Looking through films that contain boron for a set ionisation energy

The task is to find, among 10 films that contain boron, one with an ionisation energy of 4.925 eV, give or take 0.020 eV. Each candidate is calculated in turn with PBE+D3(BJ) in GPAW. The geometries used here were relaxed in advance with PBE.

Each candidate's band gap is already known from past calculations. The table gathers them in one place.

| candidate | crystal structure | film | band gap (eV) |
|---|---|---|---|
| Al5B5As2N8(11-20) | – | 7 Å, As at the surface | 1.4 |
| AlBN2(11-20) | – | 7 Å, N at the surface | 2.5 |
| Al5B5P2N8(11-20) | – | 7 Å, P at the surface | 1.7 |
| AlB2AsP2(11-20) | P3m1 | 8.7 Å | 0.5 |
| BAs(110) | zinc blende | 20.4 Å | 0.4 |
| GaBP2(11-20) | P3m1 | 8.8 Å | 0.6 |
| BAsO4(100) | I-4 | 4.6 Å | 2.8 |
| GaBAs2(11-20) | R3m | 11.2 Å | 0.4 |
| B2AsN(010) | C2/m | 6.6 Å | 0.3 |
| Al5B5Sb2N8(11-20) | – | 7 Å, Sb at the surface | 1.1 |

Among films that contain boron, a larger band gap usually goes with a higher ionisation energy. The search uses this as a guide. The first candidate is AlBN2(11-20). Its ionisation energy comes out at 4.965 eV. This is above the target. A candidate with a smaller band gap should help, and Al5B5P2N8(11-20) has one, at 1.7 eV. Its result is 5.320 eV. The guide misleads here. The result for Al5B5P2N8(11-20) moved away from the target, showing that the band gap is not everything. We keep going. As the result is above the target, Al5B5Sb2N8(11-20) was chosen next for its smaller band gap (1.1 eV). This gives 4.942 eV. That result is close enough to the target of 4.925 eV. The search ends with this crystal.